The task is to find a strain along [001] under uniaxial stress for RuSi (CsCl type). At that strain along [001] under uniaxial stress, the mean nearest-neighbour distance should be 2.542 Å, within 0.001 Å. Calculations with RPBE in SIESTA 5.4.2 answer this. The settings at which a calculation may be performed are restricted to -4.5, -3, -1.5 and 0 %.

A first calculation at −3 % gives 2.546 Å.

So far the result was too high. It is known that stretching a crystal usually moves its atoms apart. That pointed to −4.5 % as the next setting. The run gave 2.539 Å. Here the search stops without success. The results for −4.5 % and −3 % lie on either side of 2.542 Å. No setting sits between these two. Neither result falls within the tolerance. Of the two, −4.5 % is closer, giving 2.539 Å. A linear estimate places the target near −3.9 %.